The question is at which biaxial strain in the (0001) plane the mean nearest-neighbour distance of Se (P3_121) reaches 2.4427 Å, within 0.0008 Å. We answer it with PBE+D3(BJ) calculations in the unnamed code. Each run must use one of the settings -2.25, -1.5, -0.75 and 0 %. Other settings are not available.

We begin with −1.5 %, which yields 2.4491 Å. The value is above the target. A single run does not show the direction, so we try 0 % next and obtain 2.4413 Å. At −1.5 % and 0 % we are on opposite sides of the target, so −0.75 %, which lies between them, comes next. It yields 2.4452 Å. Result of the search: no setting found. Neighbouring settings −0.75 % and 0 % give values on either side of the target of 2.4427 Å, and both are outside the tolerance. Closest setting: 0 %, at 2.4413 Å. Linear estimate for the target: about −0.27 %.